Among 12 crystals of space group I4/mcm, we search for a mean nearest-neighbour distance of 1.97 Å, with a tolerance of 0.04 Å. The mean nearest-neighbour distance is calculated for one candidate after another, with r2SCAN in VASP.

The following table lists the mean atomic mass of the candidates, which is already known.

| candidate | mean atomic mass (u) |
|---|---|
| WBi2 | 200.60 |
| InAgI2 | 119.12 |
| TiZnO3 | 32.25 |
| SrZrO3 | 45.37 |
| HfPbO3 | 86.74 |
| CoSn2 | 98.78 |
| ZrZnO3 | 40.92 |
| AgGaS2 | 60.43 |
| AlTlCl4 | 62.19 |
| AlGaO3 | 28.94 |
| CdPbS2 | 95.93 |
| KSn2Cl5 | 56.72 |

I used a trend from earlier results for crystals of space group I4/mcm. In these, a higher mean atomic mass mostly comes with a larger mean nearest-neighbour distance.

First we calculate KSn2Cl5. It gives 2.73 Å. The value is too high, so the next crystal needs a lower mean atomic mass. We try AlGaO3 (28.94 u) and get 1.88 Å. The last two results give a linear estimate of about 31.88 u for the mean atomic mass. Among those left, TiZnO3 is nearest, at 32.25 u. It gives 1.98 Å. That matches the target of 1.97 Å within the tolerance. The search ends with this crystal.